Which of these 15 crystals that contain tantalum reaches a density of states near the Fermi level of 0.773 states/eV per atom within 0.030 states/eV per atom? Running them in turn with WC in SIESTA. Below is the volume per atom for every candidate, taken from earlier calculations.

| candidate | structure | volume per atom (Å³) |
|---|---|---|
| TaRu | CsCl type | 15.6 |
| Ta3Al5W2 | P4/mmm | 16.0 |
| Sr2TiTaO6 | P4/mmm | 12.5 |
| K2TaNbSe6 | P4/mmm | 26.1 |
| TaNbV2Si4 | Pmmm | 14.2 |
| TaCuRhRu | P4mm | 14.1 |
| Li2TaSe2 | P-4m2 | 20.2 |
| Ta2Al3Co | R-3m | 14.5 |
| ZrTaSiN | R3m | 14.5 |
| Ta2CN | P4/nmm | 10.8 |
| TaAs | zinc blende | 23.6 |
| Sr2TaFeO6 | P4/mmm | 12.4 |
| Zr2TaN3 | P-3m1 | 11.4 |
| TaAs | NiAs type | 17.2 |
| TaVC2 | R-3m | 10.0 |

We pick using a trend seen before in crystals that contain tantalum. Those with a larger volume per atom mostly have a higher density of states near the Fermi level. The trend is not assumed beyond crystals that contain tantalum. First candidate: TaRu. Density of states near the Fermi level: 1.513 states/eV per atom. Too high. Next comes TaVC2, whose volume per atom is smaller at 10.0 Å³. Its result is 0.401 states/eV per atom. Too low a result points to a larger volume per atom, and Ta2Al3Co, at 14.5 Å³, is calculated next, yielding 0.792 states/eV per atom. This is the crystal we were looking for. The search ends.